At which biaxial strain in the (010) plane does Pd2TeSe3 (P2_1) have a volume per atom of 20.406 Å³, within 0.020 Å³? The calculations below, done with PBEsol in SIESTA, answer this. The setup allows runs at -2.25, -1.5, -0.75 and 0 % and at no other settings.

The first run, at 0 %, gives 20.656 Å³. The value so far is too high. Since stretching a crystal usually gives it more volume, the next run was -1.5 %, which gave 20.409 Å³. This lies within the tolerance of the target, which ends the search.